Search over strain along [001] under uniaxial stress for a target minimum direct gap of SnO2 (I4_1/amd)

Which strain along [001] under uniaxial stress gives SnO2 (I4_1/amd) a minimum direct gap of 1.75 eV, within 0.01 eV? Runs with PBE+D3 in PySCF settle it. The calculations use structures relaxed previously with LDA. You can run the calculation at 0, +1, +2 and +3 %, but at no other setting.

Starting point: 0 %, giving 1.93 eV.

The first run used an end setting of the range and its result was too high, so only settings on one side remain. The next is +1 %, which gives 1.87 eV.

A straight line through the last two runs reaches the target near +3.0 %. The nearest available setting is +3 %, which gives 1.74 eV.

That meets the target 1.75 eV within the tolerance. Search complete after three runs.